Target: a mean nearest-neighbour distance of 2.5193 Å for Zr2TiVSi4 (Pmm2), tolerance 0.0020 Å. Variable: pressure. Calculations: AM05 in SIESTA. Only the settings 0, 3, 6, 9 and 12 GPa can be run.

The first run, at 0 GPa, gives 2.5673 Å.

Pressure usually brings the atoms closer together. With the value too high, this points to 6 GPa as the next setting. Result: 2.5421 Å.

Drawing a straight line through the last two points puts the target near 11.4 GPa. The run at 12 GPa, the closest available setting, gives 2.5204 Å.

The target of 2.5193 Å is met at 12 GPa, with 2.5204 Å.